The aim is to find, among 13 crystals of three elements, one with a density of 5.28 g/cm³, give or take 0.30 g/cm³. Candidates are calculated one by one with PBE+D3(BJ) in GPAW.

The table below gives the known mean atomic mass of each candidate.

```
candidate        mean atomic mass (u)
Pt3Se5S (R3)                      112
AlB5P6 (Amm2)                      22
WMo3S8 (Cm)                        61
Pt2Te3S (P3m1)                    134
LiICl2 (R-3m)                      51
HfNb3S8 (P-3m1)                    59
ZrHfCl6 (P312)                     60
NbMoO4 (Cm)                        42
AgIO4 (I-42m)                      50
W4Se7S (P3m1)                     110
Bi2TeSe2 (C2/m)                   141
Pt2SnS6 (P-31m)                    78
AlB3P4 (Pmm2)                      23
```

Earlier results for crystals of three elements show that those with a higher mean atomic mass mostly have a higher density, which helps guide the choice.

Candidate one is WMo3S8, and it gives 5.85 g/cm³.

Too high, so the next pick has a lower mean atomic mass. That is LiICl2, at 51 u, and it comes out at 2.74 g/cm³.

A linear estimate from the last two results points to a mean atomic mass of about 59 u. The closest remaining candidate is HfNb3S8 (59 u), which gives 5.21 g/cm³.

That matches 5.28 g/cm³ closely enough, so this crystal is the one.